Which biaxial strain in the (001) plane brings CoGe (C2/m) to the set density

For CoGe (C2/m), the biaxial strain in the (001) plane is varied until the density is 8.57 g/cm³ within 0.02 g/cm³. Each run is a PBEsol calculation in VASP. Runs are possible only at -2.4, -1.6, -0.8 and 0 %.

First run at 0 % gives 8.52 g/cm³.

Current result too low, and stretching a crystal usually lowers its density, so the search moves to −0.8 %. Result: 8.61 g/cm³. No setting meets the target of 8.57 g/cm³. The results of −0.8 % and 0 %, neighbouring settings, lie on either side of it, but neither is within the tolerance. Closest is −0.8 %, with 8.61 g/cm³. A straight line between the two results reaches 8.57 g/cm³ at about −0.44 %.